Looking through crystals of three elements to match a required minimum direct gap

This search looked for a crystal among 9 crystals of three elements with a minimum direct gap of 0.95 eV, within 0.20 eV. The minimum direct gap was computed one candidate at a time, with HISS+SOC in the unnamed plane-wave code.

The table below gives the mean atomic mass of every candidate, which was known before the search.

```
candidate         mean atomic mass (u)
MgSb2O6 (C2/m)                   40.42
MgTa2O6 (C2/m)                   53.58
MgAs2O6 (C2/m)                   30.02
SrW2O6 (C2/m)                    61.25
SiSn3O8 (Cmmm)                   42.68
GaInTe2 (I4/mcm)                109.94
BaW2O6 (C2/m)                    66.78
GaCuS2 (I-42d)                   49.35
AlIn3Sb4 (P3m1)                 107.31
```

Among crystals of three elements, a higher mean atomic mass had mostly come with a smaller minimum direct gap in earlier results, so this trend was followed when picking candidates.

I started with MgTa2O6, which gave 7.05 eV. Because the result was too high, the search turned to a higher mean atomic mass. GaInTe2, with a mean atomic mass of 109.94 u, gave 0.30 eV. A linear estimate from the last two results placed the target at a mean atomic mass of about 104.51 u. The nearest candidate left was AlIn3Sb4 (107.31 u), which gave 0.86 eV. This was the crystal that was being looked for, so the search ended.